The density of Fe3Co2Ni (Cmmm) is to reach 8.290 g/cm³, within 0.004 g/cm³, by choice of the biaxial strain in the (001) plane. Runs use PBE in VASP 6.6.1. The settings open to calculation are -2, -1, 0, +1 and +2 %, and no others.

First run at +1 %: 8.275 g/cm³. So far the result is too low, and because stretching a crystal usually lowers its density, the search moves to 0 %: 8.292 g/cm³. This meets the target within the tolerance. The search ends after two runs.